## Looking through crystals that contain indium for a set elastic constant C11

The task is to find, among 10 crystals that contain indium, one with an elastic constant C11 of 58.89 GPa, give or take 10.00 GPa. Each candidate is calculated in turn with MACE-MPA-0 in MACE 0.3.16.

Earlier calculations already give the mean nearest-neighbour distance of each candidate. The table below lists them.

| candidate | structure | mean nearest-neighbour distance (Å) |
|---|---|---|
| LuInN2 | P4/mmm | 2.353 |
| Ti2InFe4As | R-3m | 2.440 |
| Al2InAsP2 | P3m1 | 2.415 |
| Ga3InAs4 | P-43m | 2.527 |
| In2Au3Pd3 | R-3m | 2.787 |
| In2CuSn3 | P6_3/mmc | 2.868 |
| YSc4InN6 | P4mm | 2.243 |
| In2CdTe4 | I-4 | 2.848 |
| InAg5SbO6 | P312 | 2.154 |
| GaInP2 | P3m1 | 2.451 |

Earlier results for crystals that contain indium show a pattern. Those with a larger mean nearest-neighbour distance mostly have a lower elastic constant C11. That helps steer the search.

First up is Ti2InFe4As, with a result of 259.68 GPa. This is above the target. A candidate with a larger mean nearest-neighbour distance should help, and In2CuSn3 has one, at 2.868 Å. Its result is 57.31 GPa. The result falls within the tolerance. This is the crystal the search set out to find.